Search over strain along [100] under uniaxial stress for a target volume per atom of Si5C3 (Pm)

Runs with PET-MAD-S 1.6 in UPET 0.3.1 were carried out on Si5C3 (Pm) to find the strain along [100] under uniaxial stress that gives a volume per atom of 12.686 Å³, within 0.020 Å³. The runs are limited to -1, 0, +1 and +2 %, and no other settings can be calculated.

A first run was made at 0 %, giving 12.584 Å³. It is known that stretching a crystal usually gives it more volume. As the current value is too low, +1 % is chosen for the next run, and a value of 12.655 Å³ is obtained. Since the last step moved in the right direction but fell short, a run further on, at +2 %, was made and gave 12.730 Å³. Neither +1 % nor +2 % gives a result within the tolerance, although the target of 12.686 Å³ lies between their results and no setting exists between them. The setting +1 % comes closest, with 12.655 Å³. A linear estimate puts the target at about +1.4 %.